# Finding a chosen formation energy among crystals that contain niobium

Here the question is which of 11 crystals that contain niobium gives a formation energy of −1.910 eV/atom. A deviation of 0.090 eV/atom is allowed. The formation energy is calculated candidate by candidate, using PBE in Quantum ESPRESSO. The mean atomic mass is already available for all candidates. The table gives it.

| candidate | structure | mean atomic mass (u) |
|---|---|---|
| NbGaGeC | R3m | 61.8 |
| Nb2SiN3 | P-3m1 | 42.7 |
| NbGe2 | P6_222 | 79.4 |
| NbAlO4 | Cmc2_1 | 30.6 |
| Nb2ZnSe6 | P4_2/mnm | 80.6 |
| NbV2MoO8 | Pm | 34.9 |
| ZrTiNbN3 | I4mm | 45.7 |
| TiNbAl2 | R-3m | 48.7 |
| Zr2NbAl3N6 | P3m1 | 36.7 |
| NbV2Zn | Ama2 | 65.0 |
| TiNbSi4 | F222 | 42.2 |

Earlier results for crystals that contain niobium show a trend. Those with a higher mean atomic mass mostly have a higher formation energy. This guides the choice. First comes NbV2MoO8. Its result is −2.289 eV/atom. The value falls short. So the search moves to a higher mean atomic mass. Next is TiNbSi4, with 42.2 u. It yields −0.563 eV/atom. The last two results define a straight line. That line meets the target at a mean atomic mass near 36.5 u. So Zr2NbAl3N6 is next, at 36.7 u. It yields −1.213 eV/atom. The search ends here without a match. The results so far and the guiding rule place the wanted mean atomic mass between 34.9 u and 36.7 u. No untried candidate falls in that range. The closest result came from NbV2MoO8, with −2.289 eV/atom.